**Picking a crystal by maximum atomic spin moment among films that contain manganese**

In this exercise, the maximum atomic spin moment of 9 films that contain manganese is calculated one at a time with RPBE in SIESTA 5.4.2 until one comes within 0.1 μB of 3.6 μB. The crystal structures were relaxed beforehand with PBEsol, a different method from the one used for these values.

Earlier calculations give the density of states near the Fermi level of each candidate, listed in the table below.

| candidate | crystal structure | film | DOS within 0.2 eV of the Fermi level (states/eV per atom) |
|---|---|---|---|
| Mn2Fe3(001) | Fmmm | 9.9 Å | 1.3 |
| Mn2CdSi(110) | P4/mmm | 5.8 Å | 0.8 |
| Mn2Fe2Co(100) | C2/m | 5.7 Å | 1.2 |
| MnInNi2(110) | Heusler | 6.3 Å | 0.7 |
| Mn2FeSn(100) | Ama2 | 6.3 Å | 0.9 |
| Mn3Sn(0001) | P6_3/mmc | 4.2 Å | 1.2 |
| Mn2Sb(100) | P4/nmm | 3.9 Å | 0.9 |
| MnNi2Sn(110) | Heusler | 8.4 Å | 0.6 |
| MnFePdSi(110) | F-43m | 4.1 Å | 0.8 |

Earlier results for films that contain manganese show that those with a higher density of states near the Fermi level mostly have a smaller maximum atomic spin moment, and this guides the choice. First, MnFePdSi(110) is calculated, giving 3.9 μB. Since the result is too high, we pick a crystal with a higher density of states near the Fermi level, namely Mn2FeSn(100) (0.9 states/eV per atom), and get 3.6 μB. Since the result lies within the tolerance, the search is over and this crystal is the one sought.